At which biaxial strain in the (001) plane does the minimum optical phonon frequency of CsO2 (I4/mmm) reach 117.1 cm⁻¹, within 2.0 cm⁻¹? This is answered with r2SCAN calculations in VASP. The available settings are -2, -1, 0, +1 and +2 %. Runs at other values are not possible.

A first calculation at 0 % gives 135.5 cm⁻¹. The result lies above the target. To find the direction, a second point is calculated at -2 %. It gives 155.7 cm⁻¹. A straight line through the last two runs reaches the target at about +1.8 %. The nearest available setting is +2 %, which gives 117.0 cm⁻¹. This is within the tolerance, so the search stops here.